We looked for the pressure at which the lattice parameter a of TaCo2Ir (P4/mmm) comes to 3.704 Å, allowing a tolerance of 0.003 Å. Each run used PBEsol in VASP. Bear in mind that we can only look at 0, 5, 10 and 15 GPa, since those are the settings for which runs can be done here.

The first run, at 10 GPa, gives 3.686 Å. The value so far is too low. Since pressure usually shortens the lattice parameters, the next setting to try is 5 GPa, which gives 3.703 Å. That is close enough to the target of 3.704 Å, and the search ends.